The question is which pressure gives Zr2HfTiO8 (Pmm2) a lattice parameter c of 7.0056 Å, within 0.0050 Å. It was answered by calculations with PBEsol in Quantum ESPRESSO 7.5. Calculations are available only at the following settings: 0, 3, 6 and 12 GPa.

At 0 GPa, the starting point, the result is 7.0327 Å.

The value so far is too high. Since pressure usually shortens the lattice parameters, the next setting to try is 6 GPa, which gives 6.9807 Å.

A straight line through the last two runs reaches the target at about 3.1 GPa. The nearest available setting is 3 GPa, which gives 7.0059 Å.

The search is finished: the result lies within the tolerance, reached in three runs.

All runs mentioned so far are collected in the following table, in the order they were carried out.

```
pressure (GPa)   c (Å)
0               7.0327
6               6.9807
3               7.0059
```